# Searching crystals that contain aluminium for a wanted Young's modulus

We have 14 crystals that contain aluminium. We want one with a Young's modulus of 94.4 GPa, give or take 10.0 GPa. Each candidate is calculated in turn, using PBEsol in VASP. Before we start, here is the formation energy of each candidate, taken from earlier calculations.

```json
[
  {"candidate": "Ti2AlCu (P4/mmm)", "formation energy (eV/atom)": -0.2440},
  {"candidate": "TaAlIr2 (P4/mmm)", "formation energy (eV/atom)": -0.8272},
  {"candidate": "Al2In2Sb3As (Pm)", "formation energy (eV/atom)": -0.0979},
  {"candidate": "SrAl2P2 (P6_3/mmc)", "formation energy (eV/atom)": -0.7158},
  {"candidate": "AlCu (NiAs type)", "formation energy (eV/atom)": -0.0260},
  {"candidate": "Al2GaBN4 (Pmm2)", "formation energy (eV/atom)": -1.0251},
  {"candidate": "Al2GaPN2 (P3m1)", "formation energy (eV/atom)": -0.6319},
  {"candidate": "AlGa2Cd3As3Se3 (Cm)", "formation energy (eV/atom)": -0.4296},
  {"candidate": "Al3CuRu2 (Cmmm)", "formation energy (eV/atom)": -0.5954},
  {"candidate": "Al3InAs2N2 (P-4m2)", "formation energy (eV/atom)": -0.5444},
  {"candidate": "ScAlAs2 (P3m1)", "formation energy (eV/atom)": -0.5678},
  {"candidate": "Al2CoPt (P4/mmm)", "formation energy (eV/atom)": -0.7810},
  {"candidate": "AlGa2In3Sb6 (P31m)", "formation energy (eV/atom)": -0.0646},
  {"candidate": "Al4SbP3 (R3m)", "formation energy (eV/atom)": -0.3967}
]
```

Among crystals that contain aluminium, a higher formation energy mostly goes with a lower Young's modulus. This guides our choice. First up: Al2In2Sb3As. We get a Young's modulus of 61.2 GPa. Since the value is too low, a crystal with a lower formation energy is chosen next. This is Al4SbP3, with -0.3967 eV/atom, and it gives 95.9 GPa. This is close enough. Al4SbP3, with 95.9 GPa, meets the target. We needed two runs.